Find the biaxial strain in the (001) plane for which the in-plane stress of Nb2Pd3Se8 (Pbam) is 0.91 GPa, to within 0.08 GPa. The in-plane stress comes from PET-MAD-S 1.6 calculations in UPET 0.3.1. The available settings are -2, -1, +1 and +2 %. There are no runs at any other setting.

The first calculation, at -1 %, yields -0.40 GPa. Current value: too low. The physics says that more stretching needs more tensile stress, so the next setting is +1 %, and it yields 0.37 GPa. A linear estimate from the last two runs gives about +2.4 %. The closest available setting is +2 %, and it gives 0.86 GPa. At +2 % the result is 0.86 GPa, within the tolerance. Done after three runs.

The table below repeats each run from the text above, in chronological order.

```
strain (%),in-plane stress (GPa)
-1,-0.40
1,0.37
2,0.86
```